Which of the crystals that contain selenium has the wanted band gap

I looked for a band gap of 0.387 eV, within 0.060 eV, among 15 crystals that contain selenium. Each candidate was calculated in turn, using r2SCAN in GPAW.

Earlier calculations give the formation energy for each candidate:

```
candidate     structure  formation energy (eV/atom)
ZrZnCu2Se4         Ama2                     -0.7804
AlInAg2Se4           Pm                     -0.5407
GeSnSb2Te4Se         Cm                     -0.1066
ZnAlGaSe4           I-4                     -0.8836
TaSeN              C2/m                     -0.8526
Pb4TeSeS2          Pmmm                     -0.5851
PdSeS             P2_13                     -0.2654
Ag2Se              Cmce                     -0.0853
Pb6SeS5            C2/m                     -0.6801
Ni4WMo3Se16          C2                     -0.2972
Hf2Pt2SeS7           Cm                     -1.0343
Zn6Te4SeS            P3                     -0.6551
AlInCu2SeS3          P1                     -0.7755
ZnPbSe2          I4/mcm                     -0.5978
ZnCd3SeS3            Pm                     -0.8362
```

I chose by formation energy. In earlier results for crystals that contain selenium, crystals with a higher formation energy mostly have a smaller band gap.

I started with AlInCu2SeS3, which gave 1.024 eV. The result was above the target. So I went to a higher formation energy and chose AlInAg2Se4 (-0.5407 eV/atom). That gave 0.000 eV. Drawing a straight line through the last two points gives a formation energy of roughly -0.6294 eV/atom. Zn6Te4SeS, at -0.6551 eV/atom, is the nearest one left. It gave 1.270 eV. The last two results, on a straight line, call for a formation energy near -0.5756 eV/atom. Among the remaining crystals, Pb4TeSeS2 is closest with -0.5851 eV/atom. Its result was 0.377 eV. Pb4TeSeS2 hits the target at 0.377 eV, after four runs.